Here the volume per atom of Ga2In2SeS3 (P3m1) should come out at 24.743 Å³, within 0.030 Å³. The unknown is the biaxial strain in the (0001) plane. We search for it with PBE+D3(BJ) runs in GPAW. Runs are only possible at 0, +0.5, +1 and +1.5 %.

We start at +1 %. The result is 24.917 Å³. So far the value is too high. Since stretching a crystal usually gives it more volume, the search moves to 0 %. The result is 24.578 Å³. From the last two runs, a linear estimate gives roughly +0.49 %. The closest setting we can use is +0.5 %. There the value is 24.749 Å³. That lies within the tolerance. The search is complete after three runs.